Using Quantum ESPRESSO with PBEsol, we change the share of Zr replaced by Sc for ZrB2 (P6/mmm) until its lattice parameter a lies within 0.0010 Å of 3.1543 Å. Runs can be done only at 0, 33.3, 66.7 and 100 %.

The first run, at 100 %, gives 3.1260 Å.

With the starting setting at one end of the range giving too low a value, all remaining candidates lie on one side. Running 33.3 % gives 3.1457 Å.

From a straight line through the last two points, the target lies at about 4 %. At 0 %, the nearest available setting, the run gives 3.1544 Å.

The result is close enough to 3.1543 Å, and the search ends here.